Which of 11 crystals that contain magnesium has a minimum direct gap of 6.04 eV, within 0.20 eV? The minimum direct gap is calculated for one candidate at a time with r2SCAN+rVV10 in the unnamed code.

The table below lists the formation energy of each candidate, as known from earlier calculations.

| candidate | structure | formation energy (eV/atom) |
|---|---|---|
| MgHgI4 | P-4m2 | -1.01 |
| MgH6C2 | P2_1/c | -0.15 |
| MgCdPb2O4 | I4mm | -1.42 |
| Mg2AlAgS4 | I-42m | -1.33 |
| CaMgSi2O6 | C2/c | -3.25 |
| NaMgF3 | Cmcm | -3.52 |
| MgZnGe2O6 | R3 | -2.12 |
| MgZnO2 | Pmc2_1 | -2.28 |
| MgHfO3 | R3c | -3.49 |
| MgCo2O4 | Pmmn | -1.82 |
| Mg2ZnCdO4 | P4/mmm | -2.11 |

Among crystals that contain magnesium, a higher formation energy has in earlier results mostly gone together with a smaller minimum direct gap. The search draws on this tendency. The search starts with MgCdPb2O4. The result is 0.63 eV. Too low a result points to a crystal with a lower formation energy. The choice is NaMgF3, with -3.52 eV/atom. It yields 7.94 eV. The last two results define a straight line. It reaches the target at a formation energy of roughly -2.97 eV/atom, so CaMgSi2O6, at -3.25 eV/atom, is next. Its value is 5.96 eV. This value is close enough to the target of 6.04 eV. The search among the crystals ends here.